### Screening chlorine-doped crystals for a chosen value of maximum gap near the Fermi level

This entry records a search among 15 chlorine-doped crystals for a maximum gap near the Fermi level of 2.6 eV, within 0.1 eV. I run r2SCAN in VASP 6.6.1 for one candidate at a time. Below is the change in volume per atom of each candidate, taken from earlier calculations.

```
candidate,crystal structure,defect,change in volume (%)
HfTiS4,Pc,"Cl-doped, cell of 24 atoms",0.40
MgCd2Te2Se,P3m1,"Cl-doped, cell of 24 atoms",1.78
Zn3CdTeS3,P3m1,"Cl-doped, cell of 32 atoms",0.32
CoSbS,P2_13,"Cl-doped, cell of 24 atoms",1.29
Cd4Te3Se,Pmm2,"Cl-doped, cell of 32 atoms",1.49
Cd3SeS2,P3m1,"Cl-doped, cell of 24 atoms",2.43
K2S,antifluorite,"Cl-doped, cell of 24 atoms",2.95
Mg3ZnTe4,P-43m,"Cl-doped, cell of 32 atoms",0.13
Cd4TeSeS2,Pmm2,"Cl-doped, cell of 32 atoms",1.16
Te5Se,C2,"Cl-doped, cell of 36 atoms",-1.40
PbSbS2Br,C2/m,"Cl-doped, cell of 30 atoms",3.16
Ca3CdO4,Cmmm,"Cl-doped, cell of 32 atoms",5.16
ZnCd5Se3S3,P3m1,"Cl-doped, cell of 36 atoms",1.74
In2SiGeO7,Cm,"Cl-doped, cell of 33 atoms",4.78
Rb2MoO4,C2/m,"Cl-doped, cell of 28 atoms",4.40
```

In earlier results for chlorine-doped crystals, the change in volume per atom and the maximum gap near the Fermi level mostly rise together, with a larger change in volume per atom usually meaning a larger maximum gap near the Fermi level. This guides my choice.

The first candidate is Cl-doped Cd4TeSeS2, and its maximum gap near the Fermi level comes out as 0.7 eV. The value falls short, so the next candidate is Cl-doped Ca3CdO4, with the larger change in volume per atom of 5.16 %. I get 2.8 eV. Drawing a straight line through the two most recent results, the target corresponds to a change in volume per atom of roughly 4.78 %. Of the candidates left, Cl-doped In2SiGeO7 (4.78 %) is nearest, and its result is 2.6 eV. I stopped here, since this crystal fits the target of 2.6 eV.